## Screening crystals that contain nitrogen for a given effective electron mass

The search covers 12 crystals that contain nitrogen, with the goal of an effective electron mass of 0.30 mₑ to within 0.02 mₑ. Candidates are calculated one by one with PBE+D3(BJ) as implemented in VASP. The crystal structures were relaxed beforehand with a different method, PBEsol. From earlier calculations, the band gap is known for every candidate. The values are shown below.

```
candidate  structure  band gap (eV)
Si3N4          I-43d           4.10
Ge2SnN4           Pm           1.15
Al6GaBN8       F-43m           3.22
SiGe4SnN8         Pm           1.91
AlBN2         Pmc2_1           4.01
SiGe5N8          I-4           2.14
NaLiH4N2        Fdd2           2.29
AlBPN         Pmc2_1           0.73
BaLi4N2     I4_1/amd           0.75
CaLi4N2     I4_1/amd           1.41
Si3Ge3N8          C2           2.85
AlIn4N5         C2/m           0.56
```

Earlier results for crystals that contain nitrogen show that those with a larger band gap mostly have a larger effective electron mass. This guides the choice of candidates.

Starting with Si3Ge3N8, the search obtains an effective electron mass of 0.35 mₑ.

The result lies above the target, so the search turns to NaLiH4N2, whose band gap of 2.29 eV is smaller. Its calculated value is 0.46 mₑ.

The calculation for NaLiH4N2 does not follow the expected trend and takes the result further from the target. This indicates that more than the band gap is involved, and the search carries on. Because the last result is too high, the search moves to a crystal with a smaller band gap, namely Ge2SnN4 (1.15 eV). The result is 0.19 mₑ.

A straight line through the last two results places the target at a band gap of about 1.61 eV. Of the remaining candidates, CaLi4N2 comes nearest, with 1.41 eV, and it gives 0.31 mₑ.

This is close enough to the target of 0.30 mₑ, and the search among the crystals ends here.